Among 11 crystals that contain calcium, we searched for one with a formation energy of -2.0076 eV/atom to within 0.0700 eV/atom. Each candidate was calculated in turn with SevenNet-0 as implemented in SevenNet. The table below lists the volume per atom of each candidate, taken from earlier calculations.

```
candidate	structure	volume per atom (Å³)
Ca2SnPbO6	P4/mmm	14.33
CaZrAl2O6	R32	10.11
Ca3SnO	Pm-3m	22.71
CaLa2Cu2O6	I4/mmm	13.07
CaNbSnPbO6	F-43m	13.79
CaNi5	P6/mmm	13.65
CaSnB2O6	R-3	11.40
CaMgZn2O4	P-42m	13.68
CaMg7O2F12	Pm	11.40
Ca2BeF6	Immm	12.31
Ba3Sr2CaO6	P-62m	19.06
```

For crystals that contain calcium, earlier results indicate that the formation energy is mostly higher where the volume per atom is larger. The choice of candidates follows this trend. For the first candidate, CaMg7O2F12, the formation energy came out as -3.3263 eV/atom. The last result fell short of the target. We therefore moved to a larger volume per atom and calculated Ca2SnPbO6 (14.33 Å³), obtaining -1.7901 eV/atom. A linear estimate from the last two results places the target near a volume per atom of 13.92 Å³. The closest remaining candidate is CaNbSnPbO6 (13.79 Å³), which gave -2.0268 eV/atom. It is therefore the crystal that was looked for. The search required three runs.